Ga4SbAs2P (Cm): the share of Ga replaced by Al that gives a chosen lattice parameter c

At which share of Ga replaced by Al does the lattice parameter c of Ga4SbAs2P (Cm) come to 7.071 Å? The tolerance is 0.003 Å. Runs are done with MACE-MPA-0 in MACE 0.3.16. The available settings are 0, 25, 50, 75 and 100 %. No others can be run.

First setting 0 %. The value comes out as 7.109 Å. An extreme setting was used for the first run. The value it gave was too high. The search can only move one way from there. 50 % came next. It gave 7.083 Å. The last two points on a straight line give about 73 % for the target. The run goes to 75 %, the nearest option, and gives 7.077 Å. By a straight line through the last two results, the target lies near 100 %. 100 % is the closest setting available. It yields 7.060 Å. 75 % and 100 % are adjacent settings. Their results bracket the target of 7.071 Å. Neither lies within the tolerance. The nearer one is 75 %, giving 7.077 Å. The target would be reached at about 84 % on a straight line between them.

Each run from the steps above is listed here. The order is the order of the runs.

```
share replaced (%)  c (Å)
0                   7.109
50                  7.083
75                  7.077
100                 7.060
```